This search runs through 11 crystals of space group R-3m that contain antimony, one PBE calculation in GPAW at a time, until a band gap of 0.724 eV, within 0.050 eV, turns up. From earlier calculations, the formation energy of each candidate is known. The values are as follows.

| candidate | formation energy (eV/atom) |
|---|---|
| Na4BiSb3Se8 | -0.66 |
| Rb5AuSb2 | -0.45 |
| Pb4BiSb3O14 | -0.91 |
| K2NaAu3Sb2 | -0.40 |
| HgSbS2 | -0.08 |
| Au3Pd3Sb2 | -0.18 |
| AuSbS2 | 0.01 |
| K5AuSb2 | -0.49 |
| Cs5AuSb2 | -0.46 |
| Si4BiSb3O14 | -1.75 |
| Na5AuSb2 | -0.45 |

Earlier results for crystals of space group R-3m that contain antimony show that those with a higher formation energy mostly have a smaller band gap. This trend guides the choice of candidates.

The search starts with Na5AuSb2. Its band gap is 0.338 eV. To raise the value, we try Na4BiSb3Se8, with a formation energy of -0.66 eV/atom, which is lower. It returns 0.955 eV. A linear estimate from the last two results points to a formation energy near -0.58 eV/atom. The closest candidate left is K5AuSb2, at -0.49 eV/atom, which yields 0.799 eV. To bring the value down, we try Cs5AuSb2, with a formation energy of -0.46 eV/atom, which is higher. It returns 0.747 eV. The result meets the target of 0.724 eV, so this crystal is the answer.